Among 10 crystals that contain beryllium, I looked for one with a minimum direct gap of 7.19 eV (within 0.20 eV), calculating the candidates one after another with LDA in GPAW 26.7.0. The geometries used here come from an earlier relaxation with PBE. Below are the candidates together with their mean atomic mass, which is known already.

| candidate | structure | mean atomic mass (u) |
|---|---|---|
| CsBe2BO3F2 | R32 | 27.53 |
| KBe2BO3F2 | R32 | 17.10 |
| LiBeP | P4/nmm | 15.64 |
| Be3HgS4 | P3m1 | 44.48 |
| BeCd2Se2S | I-4m2 | 70.64 |
| MgBeCd2Te4 | Cm | 96.07 |
| BeCdHgTe3 | P3m1 | 117.47 |
| ZnBe3Se3S | R3m | 45.17 |
| BeO | wurtzite | 12.51 |
| ZnBeO2 | P3m1 | 26.60 |

In earlier results for crystals that contain beryllium, those with a higher mean atomic mass have mostly had a smaller minimum direct gap, and this guides the choice here.

First up is LiBeP, with a result of 1.54 eV.

The value falls short, so the next choice is BeO, whose mean atomic mass of 12.51 u is lower. Its result is 7.32 eV.

This is the one we were after, which ends the search after two runs.